The aim is to find the pressure at which the minimum direct gap of HfWO5 (I4mm) reaches 1.855 eV, to within 0.020 eV. Calculations with r2SCAN+rVV10 in VASP 6.6.1 are used for this. Before the calculations, the structures were relaxed using r2SCAN. The available settings are limited to 0, 4, 8 and 12 GPa.

Starting at 12 GPa gives 2.190 eV. The first run used a setting at one end of the available range, and its value was too high. Only settings on one side therefore remain, and the next is 4 GPa, which gives 1.947 eV. From the last two runs, a linear estimate places the target at roughly 1.0 GPa. The run at 0 GPa, the nearest setting, yields 1.868 eV. That meets the target of 1.855 eV within the tolerance, and the search stops after three runs.